We searched for the biaxial strain in the (001) plane that brought the volume per atom of Ta4Nb2N3 (Cm) to 13.719 Å³, to within 0.020 Å³, using PET-OMat-S calculations in UPET. Only a fixed set of settings was available for the simulations: -1, 0, +1 and +2 %.

The search began at 0 %, which gave 13.579 Å³.

The value so far was too low. Since stretching a crystal usually gives it more volume, the next run used +1 %, which gave 13.708 Å³. That settled it. The result lay within the tolerance, and two runs had been enough.